# Finding the biaxial strain in the (001) plane that gives NaGa4 (I4/mmm) a chosen density

Sought: the biaxial strain in the (001) plane at which NaGa4 (I4/mmm) has a density of 4.945 g/cm³, within 0.010 g/cm³. Calculations with PBE in SIESTA 5.4.2. The available settings are limited to -3.6, -2.4, -1.2 and 0 %.

Starting at 0 %, the result is 4.760 g/cm³. As stretching a crystal usually lowers its density, a value that is too low points to -1.2 %. That run gives 4.849 g/cm³. A straight line through the last two results points to about -2.5 %. The nearest setting, -2.4 %, gives 4.947 g/cm³. The search is complete after three runs, as this result lies within tolerance.